Among 11 crystals that contain strontium, which reaches a density of states near the Fermi level of 0.42 states/eV per atom to within 0.01 states/eV per atom? Calculations with GPAW at the LDA level, one crystal at a time, decide it. Relaxation of the structures was done earlier with r2SCAN. Known values of the mean atomic mass for the candidates:

```
candidate,structure,mean atomic mass (u)
BaSrTiNbO6,F-43m,46.2
SrBi2Se6,P-31m,108.8
Na4SrCS,P-6m2,32.0
BaSrZrNbO6,F-43m,50.5
SrRuO3,cubic perovskite,47.3
SrBi2S6,P-31m,77.5
Sr2CrO4,I4/mmm,41.6
SrCu2As2,I4/mmm,72.9
SrAg2BiP,I4mm,108.7
Sr2VO4,I4/mmm,41.5
SrCu2Ge2,I4/mmm,72.0
```

Following earlier results for crystals that contain strontium, in which a higher mean atomic mass mostly came with a higher density of states near the Fermi level, the choice is made accordingly.

1. The search begins with SrBi2Se6, at 0.53 states/eV per atom.
2. Since the value is too high, we pick SrBi2S6 with its lower mean atomic mass (77.5 u) and obtain 0.41 states/eV per atom.

The target, 0.42 states/eV per atom, is met within tolerance, so the search ends with this crystal after two runs.